We want to find the thickness of a film with (100) faces at which KAg2AsO4 (I-42m) has an ionisation energy of 5.516 eV, give or take 0.002 eV. To get there, we run r2SCAN in VASP. The runs are limited to 5.9, 8.8, 11.8 and 14.7 Å, with nothing in between.

First try: 11.8 Å, which gives 5.455 eV. That's too low, and from one run we can't tell which way to go, so we try 8.8 Å. It gives 5.510 eV. The last step went the right way but not far enough, so we go further, to 5.9 Å. That gives 5.516 eV. That's within the tolerance of the target, so we can stop here.